Using MS1 in VASP 6.6.1, I looked for the biaxial strain in the (001) plane at which the mean nearest-neighbour distance of PtMo3 (Pm-3n) equals 2.5196 Å to within 0.0020 Å. Only the following settings could be computed: -2, -1, 0, +1 and +2 %.

My first run, at 0 %, gives 2.5576 Å. So far the value was too high. It is well established that stretching a crystal usually moves its atoms apart, so the next setting to try was −2 %, and it gave 2.5202 Å. Since this is within the tolerance, there was no need for another run.